Pressure required for a chosen volume per atom in ZrHfCo4Si4 (Cmmm)

Using UPET at the PET-OMat-S level, we searched for the pressure giving ZrHfCo4Si4 (Cmmm) a volume per atom of 13.438 Å³, within 0.030 Å³. Calculations can only be run at the following settings: 0, 2.5, 5 and 10 GPa.

A first calculation at 10 GPa yields 12.806 Å³. Because pressure lowers the volume per atom, a result that is too low calls for a move towards 2.5 GPa. That run gives 13.277 Å³. A straight line through the last two runs reaches the target at about -0.1 GPa. The nearest available setting is 0 GPa, which gives 13.457 Å³. That falls within the tolerance, which ends the search after three runs.